Which of 10 crystals that contain aluminium has a transverse speed of sound of 5.3 km/s, within 0.1 km/s? I worked through them one at a time with PET-OMat-S+D3(BJ) calculations in UPET.

From earlier calculations I already had the volume per atom of each candidate:

| candidate | structure | volume per atom (Å³) |
|---|---|---|
| MgAlSe2I | P2/m | 26.740 |
| AlGa4In2N7 | Imm2 | 12.450 |
| Al3SbAs2 | P3m1 | 24.807 |
| ScAl2Ga2InN6 | Cm | 12.182 |
| AlGaInAs3 | Pm | 24.637 |
| ScAl2Ga2N5 | P1 | 9.397 |
| Al3In2AsP4 | R3m | 22.749 |
| Al3SbAs2 | C222_1 | 24.742 |
| Al5Sb3Te3 | Pmm2 | 30.227 |
| Al2AsP | P3m1 | 21.461 |

Earlier results for crystals that contain aluminium suggest that the transverse speed of sound is mostly lower when the volume per atom is larger. That guided my choice.

For ScAl2Ga2InN6, my first candidate, the transverse speed of sound is 4.0 km/s. The value is too low, so ScAl2Ga2N5 is tried next for its smaller volume per atom of 9.397 Å³. It gives 5.3 km/s. This crystal is the one I was searching for.